At which pressure does the lattice parameter c of ZrTiSi4 (Amm2) come to 13.4837 Å, within a tolerance of 0.0300 Å? To answer this, a series of PBEsol calculations was run in VASP 6.6.1. Calculations are available only at 0, 4, 8 and 12 GPa, so the answer can be given only in terms of these settings.

Starting at 0 GPa, the first run returns 14.0096 Å. The value obtained so far is too high, and since pressure usually shortens the lattice parameters, the next run was placed at 4 GPa, which gave 13.8209 Å.

The last two runs, joined by a straight line, suggest that the target lies at about 11.1 GPa. The next run therefore uses 12 GPa, the nearest setting available, and gives 13.5026 Å. This lies within the tolerance of the target, and the search therefore ends here.